We look among 8 crystals that contain barium for a band gap of 4.15 eV, within 0.10 eV. The band gap is computed for a single candidate at a time, using LDA in ABINIT. For each candidate, the formation energy comes from earlier calculations. They are listed here.

```
candidate  structure  formation energy (eV/atom)
BaSrCu4O4      I-4m2                       -1.54
BaCO3           C2/m                       -2.52
BaCO3            R32                       -2.47
BaSr2Hg3       P-3m1                       -0.61
BaTi2PbO6       I4mm                       -3.08
BaWO4         I4_1/a                       -2.95
BaCO3       P6_3/mmc                       -2.48
Ba4SO3         Pm-3m                       -2.45
```

The choice follows a trend seen in earlier results for crystals that contain barium. In these crystals, the band gap mostly falls as the formation energy rises. A higher formation energy usually means a smaller band gap. The first candidate is BaWO4. Its band gap comes out at 4.72 eV. Too high. BaCO3 (C2/m) has a higher formation energy, namely -2.52 eV/atom, so it comes next. It gives 4.21 eV. The result is within the tolerance of the target value. This crystal is the answer.